We searched for the pressure at which Al4SbAsP2 (Pmm2) had a lattice parameter b of 7.96 Å, allowing a deviation of 0.01 Å. All runs used PBEsol in GPAW. We could only run calculations at 0, 1.5, 3 and 6 GPa, so we limited the search to these settings.

We started at 0 GPa and got 8.06 Å.
At this point the value was too high. We knew that pressure usually shortens the lattice parameters, so we chose 3 GPa as the next setting, on the side that this pointed to. It gave 7.96 Å.
Since this was close enough to the target of 7.96 Å, no further runs were needed.